For AlGa2B2N5 (Imm2), the biaxial strain in the (001) plane giving a minimum direct gap of 2.986 eV within 0.010 eV is located with rVV10 calculations in the unnamed code. Only -3.6, -2.4, -1.2 and 0 % are supported as settings for new runs.

The calculation at -1.2 % yields 3.057 eV. This is too high, and the direction is not yet known, so a second run is made at -2.4 %. It gives 3.133 eV.

A linear estimate from the last two runs puts the target near -0.1 %. At 0 %, the closest setting available, 2.987 eV is obtained. Since the target is reached within the tolerance, the search is complete.